A uniaxial stress of 3.310 GPa, within 0.800 GPa, was sought for KLaSn2O6 (P4/mmm) by varying the strain along [001] under uniaxial stress. All runs were performed with SevenNet-l3i5+D3(BJ) in SevenNet. Runs are restricted to the settings -3, -1.5, +1.5 and +3 %.

The search was begun at -3 %, where -8.818 GPa was obtained.

Because more stretching needs more tensile stress, a value that is too low indicates on which side the next setting should lie. Accordingly, +1.5 % was tried, with a result of 3.474 GPa. With this, the target was reached to within the tolerance after two runs in total.